### Finding a crystal with a chosen density among crystals of space group P6/mmm

Search over 14 crystals of space group P6/mmm for a density of 5.73 g/cm³, within 0.60 g/cm³. One BLYP calculation per candidate, run in VASP.

The mean atomic mass is already known for every candidate:

```
candidate  mean atomic mass (u)
TiB2                      23.16
Mg                        24.30
Lu                       174.97
Nb                        92.91
B                         10.81
Rb                        85.47
Cu                        63.55
Re                       186.21
ZrB2                      37.61
Ta                       180.95
Be                         9.01
HfB2                      66.70
TiSi2                     34.68
W                        183.84
```

Among crystals of space group P6/mmm, a higher mean atomic mass has mostly gone with a higher density in earlier results. The search uses this to pick candidates.

The search starts at TiSi2, which gives a density of 3.83 g/cm³. The result is too low. Moving to a higher mean atomic mass, Cu at 63.55 u gives 8.11 g/cm³. Linear estimate: target near mean atomic mass 47.50 u. ZrB2, at 37.61 u, is closest among those left and gives 5.89 g/cm³. This crystal matches the target within the tolerance, which ends the search after three runs.